Target: a shear modulus of 87 GPa within 2 GPa, among 9 crystals of space group P6_322. Each candidate was calculated individually with PET-MAD-S 1.6 using UPET 0.3.1.

The formation energy of each candidate, taken from earlier calculations, is listed below.

```
candidate,formation energy (eV/atom)
TaCu5,0.1591
Al5W,-0.1751
Al5Mo,-0.2590
Ti3VWSi3,-0.7315
Cu5Mo,0.2851
NbAl5,-0.2419
NbCu5,0.1480
NbMo2N3,-0.7417
TaAl5,-0.2056
```

Earlier results for crystals of space group P6_322 show that those with a higher formation energy mostly have a lower shear modulus. This trend guided the choice of candidates.

For Ti3VWSi3, the first candidate, the calculated shear modulus is 106 GPa. Since the value exceeds the target, Al5Mo was taken next because of its higher formation energy of -0.2590 eV/atom. The result is 88 GPa. With this result within the tolerance, the search is complete. It required two runs.